Which pressure gives GeSn4C3 (P3m1) a density of 6.8 g/cm³, to within 0.1 g/cm³? rev-vdW-DF2 runs in Quantum ESPRESSO 7.5 settle this. Runs are possible only at the following settings: 0, 2, 4 and 8 GPa.

First run: 0 GPa, giving 6.4 g/cm³. 4 GPa is chosen next, because the value is too low and pressure raises the density. It gives 6.6 g/cm³.

By a straight line through the last two points, the target lies at about 8.0 GPa. 8 GPa is nearest and gives 6.9 g/cm³. The target 6.8 g/cm³ is met within the tolerance, and the search ends.